Worked exercise: from a list of 11 crystals that contain tellurium, identify one with a formation energy of -0.6050 eV/atom, give or take 0.0200 eV/atom. The calculations use revPBE+D3 in SIESTA and are done one by one.

We start from the following table, which gives the known mean atomic mass of each candidate.

```
candidate     structure  mean atomic mass (u)
ZnBe2CdTe4           Cm                    88
MgHg2Te2Se         P3m1                   127
MgZn2Te2Se         P3m1                    82
BiSbTe2S            R3m                   124
ZnBe2CdTeSe3         Cm                    70
Zn3TeSeS           P3m1                    72
ZnBe2CdTe3Se         Cm                    82
Cd3HgTe3S          Ima2                   119
BiSb3Te6            R3m                   134
Zn6Te2SeS3         P31m                    69
Zn2CdTe3         C222_1                   104
```

Earlier results for crystals that contain tellurium show that those with a higher mean atomic mass mostly have a higher formation energy. We use this to guide the choice.

The search opens with MgZn2Te2Se, which gives -0.5585 eV/atom. That is too high, so we turn to a crystal with a lower mean atomic mass: Zn3TeSeS, whose mean atomic mass is 72 u. It gives -0.6040 eV/atom. This is the crystal that meets the target of -0.6050 eV/atom, and we stop after two runs.